The task is to find, among 12 crystals that contain lanthanum, one whose formation energy is -3.253 eV/atom, within 0.100 eV/atom. I calculate candidates one by one with HSE06 in the unnamed plane-wave code.

The table below lists the volume per atom of each candidate from earlier calculations.

```
candidate	structure	volume per atom (Å³)
LaYGa2O6	R32	11.363
La3GaO	Pm-3m	25.043
LaN2	I4/mmm	14.258
La2SeNF	C2/m	22.149
La2MnNiO6	R-3	11.521
Ba2LaTaO6	C2/m	16.093
LaBiTeO2	I4mm	21.105
La2Se3	P-3m1	30.241
LaLuAl2O6	P4/mmm	10.266
LaZnAuSb2	P3m1	27.919
LaHfN2	R-3m	14.228
LaGa2Ag3O6	C2/m	14.035
```

I let earlier results for crystals that contain lanthanum guide the choice. In those, the formation energy is mostly higher where the volume per atom is larger. First comes La2SeNF. Its formation energy is -2.591 eV/atom. Since the result lies above the target, I pick Ba2LaTaO6, whose volume per atom is smaller at 16.093 Å³. It gives -3.193 eV/atom. It falls within the tolerance, so this crystal is the one, found after two runs.